Calculations with PBEsol in VASP were used to establish at which thickness of a film with (010) faces the ionisation energy of Zn4SeS3 (Cm) comes to 6.08 eV, with a tolerance of 0.01 eV. The runs are restricted to the settings 3.8, 5.8, 7.7 and 9.6 Å.

Starting at 3.8 Å gave 6.21 eV. A value that was too high was obtained with the first run, which used an extreme setting. Settings on one side only are left to be tried. 5.8 Å was run next and yielded 6.12 eV.

The change was in the right direction but insufficient, and 9.6 Å was therefore tried next, yielding 6.01 eV. The target lies between the results at 5.8 Å and 9.6 Å, so 7.7 Å, between the two, was tried next. It gave 6.08 eV. This is within the tolerance of the target, and the search was ended after four runs.